This entry identifies which of 11 crystals of space group F-43m has a minimum direct gap of 1.5 eV, within 0.1 eV. It calculates the minimum direct gap for one candidate at a time with HSE06 in VASP. A separate method, r2SCAN, supplies the relaxed crystal structures used here.

The following table lists the mean atomic mass of each candidate, which is already known.

```json
[
  {"candidate": "Mg4TiSnO8", "mean atomic mass (u)": 27.98},
  {"candidate": "ZnGa4CdO8", "mean atomic mass (u)": 41.76},
  {"candidate": "SrCaZrTiO6", "mean atomic mass (u)": 36.28},
  {"candidate": "KLaHfTiO6", "mean atomic mass (u)": 50.04},
  {"candidate": "TiAlCoRu", "mean atomic mass (u)": 58.71},
  {"candidate": "NaHfTiBiO6", "mean atomic mass (u)": 55.43},
  {"candidate": "KBaHfNbO6", "mean atomic mass (u)": 54.38},
  {"candidate": "Si7GeC8", "mean atomic mass (u)": 22.83},
  {"candidate": "MgSc4ZnSe8", "mean atomic mass (u)": 64.38},
  {"candidate": "NaLaHfTiO6", "mean atomic mass (u)": 48.43},
  {"candidate": "LiLaHfTiO6", "mean atomic mass (u)": 46.82}
]
```

For crystals of space group F-43m, earlier results link a higher mean atomic mass to a smaller minimum direct gap in most cases. The choice of the next candidate follows this trend.

1. Starting with LiLaHfTiO6, the search obtains 3.9 eV.
2. Too high. A candidate with a higher mean atomic mass follows, namely MgSc4ZnSe8 at 64.38 u, and yields 1.5 eV.

This crystal meets the target of 1.5 eV, so no further candidate follows.